Control of the biaxial strain in the (001) plane to set the minimum direct gap of Zr3HfO8 (P-4m2)

Objective: the biaxial strain in the (001) plane at which Zr3HfO8 (P-4m2) has a minimum direct gap of 4.5 eV, to within 0.1 eV. Method: PBE as implemented in GPAW. Calculations are available only at the following settings: -4.5, -3, -1.5 and 0 %.

The first run, at 0 %, gives 4.1 eV. With the first result, obtained at the end of the range, lying below the target, the remaining candidates all lie on one side. -3 % follows and yields 4.3 eV.

The last step moved toward the target but not far enough. The next run, at -4.5 %, gives 4.5 eV. This agrees with the target within the tolerance. The search ends after three runs.